**Finding the pressure that gives Al2Au (Fm-3m) a chosen density**

The task here is to find the pressure that brings the density of Al2Au (Fm-3m) to 7.64 g/cm³, with a tolerance of 0.03 g/cm³. The answer comes from calculations with PBEsol using the unnamed plane-wave code. Calculations are available only at the following settings: -2, -1, 0, 0.7, 3, 7.5 and 10 GPa.

At -2 GPa, the first calculation gives 7.57 g/cm³. The value so far is too low. Since pressure raises the density, the next setting should lie on the side this indicates, so we try 0.7 GPa. It gives 7.75 g/cm³. From a straight line through the two most recent results, the target lies at about -0.95 GPa. So the next run is at -1 GPa, the nearest available setting. It gives 7.64 g/cm³. The result lies within the tolerance, so no further runs are needed.